Goal: find the pressure at which the lattice parameter a of Rh (fcc) equals 3.8105 Å to within 0.0030 Å. Method: GFN1-xTB calculations in tblite. Only the following settings can be used in a run: 0, 3, 6 and 9 GPa.

We start at 0 GPa. The result is 3.8473 Å. At this point the result is too high. It is known that pressure usually shortens the lattice parameters. Applying this, the next setting is 3 GPa, and the run gives 3.8282 Å.

The linear estimate from the last two runs is about 5.8 GPa. At 6 GPa, the nearest available setting, the result is 3.8106 Å. This result is within the tolerance, and the search ends after three runs.